The aim is to find the strain along [010] under uniaxial stress that brings the uniaxial stress of AlGaIn2SbAs3 (Pmm2) to −1.73 GPa, within 0.20 GPa. Each run is a PBEsol calculation in GPAW 26.7.0. For reference, the available settings are -2, -1, +1 and +2 %, and no others.

A first run is made at +2 %. The result is 1.53 GPa.

It is known that more stretching needs more tensile stress. With the current value too high, the next setting to try is +1 %, which yields 0.78 GPa.

A straight line through the last two runs reaches the target at about −2.3 %. The nearest available setting is −2 %, which gives −1.69 GPa.

The value is now close enough to −1.73 GPa, and the search ends after three runs.